# Selecting from crystals of space group P2/m by maximum atomic spin moment

The aim is to find, among 12 crystals of space group P2/m, one with a maximum atomic spin moment of 2.12 μB, within 0.09 μB. Candidates are calculated one after another with PBE in VASP 6.6.1.

Previous calculations provide the mean nearest-neighbour distance for all candidates:

| candidate | mean nearest-neighbour distance (Å) |
|---|---|
| CoNiPt | 2.55 |
| Li2VGaO4 | 2.05 |
| MnMoB8 | 1.83 |
| CrFeAs4 | 2.40 |
| CoAgAu2Sn4 | 2.70 |
| Li2VInO4 | 2.11 |
| Fe2CoCu | 2.52 |
| Hf2TiTaO8 | 2.03 |
| Fe2CoPd | 2.61 |
| Fe2Co2NiPd3 | 2.58 |
| Ti3VO8 | 1.95 |
| Li2VAlO4 | 1.99 |

In crystals of space group P2/m, as earlier results show, the maximum atomic spin moment mostly rises with the mean nearest-neighbour distance: a larger mean nearest-neighbour distance goes with a larger maximum atomic spin moment. This guides the search. Li2VAlO4 is calculated first. The result is 1.79 μB. Since the value is too low, Li2VInO4 is chosen next for its larger mean nearest-neighbour distance, 2.11 Å. It gives 1.81 μB. The value lies below the target, so the next candidate needs a larger mean nearest-neighbour distance. Fe2CoCu, with 2.52 Å, gives 2.54 μB. The result is above the target. A crystal with a smaller mean nearest-neighbour distance is next, CrFeAs4 at 2.40 Å, and it gives 2.13 μB. This crystal is the one that was looked for, and the search ends after four runs.